### Finding the pressure that gives AlN (wurtzite) the wanted mean nearest-neighbour distance

At which pressure does the mean nearest-neighbour distance of AlN (wurtzite) come to 1.884 Å, within 0.001 Å? We answer this with calculations using PET-OMAD-S in UPET 0.3.1. The settings available for the runs were 0, 1.5, 3, 4.5 and 6 GPa, and no others.

The search begins at 0 GPa, with a result of 1.892 Å. The value so far is too high. Since pressure usually brings the atoms closer together, the next setting should lie on the side that corrects this, so we try 1.5 GPa, which gives 1.887 Å. Drawing a straight line through the last two results, we expect the target at about 2.4 GPa. The nearest setting we can use is 3 GPa. It gives 1.882 Å. Between the neighbouring settings 1.5 GPa and 3 GPa, the result passes from one side of 1.884 Å to the other, yet neither value is within the tolerance. We therefore keep 3 GPa, which gives 1.882 Å. A straight line through the two results suggests that the target would be met at about 2.4 GPa.